We now use SIESTA and LDA to find out at what strain along [0001] under uniaxial stress the uniaxial stress of PbTe (NiAs type) comes to −0.8 GPa, allowing a tolerance of 0.1 GPa. Only the following settings are available for the runs: -2, -1, +1 and +2 %.

At −1 %, the first run comes out at −0.5 GPa. So far the value is too high. Since more stretching needs more tensile stress, the next setting to try is −2 %, which gives −0.9 GPa. That falls within the tolerance, and the search is complete. An interpolation between the runs suggests that exactly −0.8 GPa lies at about −1.75 %.